### Finding the pressure that gives Sc3GaO6 (R-3) a chosen band gap

We look for the pressure at which the band gap of Sc3GaO6 (R-3) reaches 6.163 eV within 0.007 eV, and answer this with HSE06 calculations in the unnamed code. Before these calculations, the crystal structures are relaxed with PBE. Calculations are possible at 0, 3, 6 and 12 GPa and at no intermediate or further settings.

The first run, at 0 GPa, gives 6.029 eV. A first result below the target at the outermost setting leaves only one direction open. The search therefore turns to 3 GPa and finds 6.088 eV. A straight line through the last two runs reaches the target at about 6.8 GPa. The nearest available setting is 6 GPa, and it gives 6.123 eV. A straight line through the two latest results crosses the target near 9.4 GPa. We therefore calculate at 12 GPa, the nearest setting, and get 6.164 eV. This lies within the tolerance of the target, so the search ends.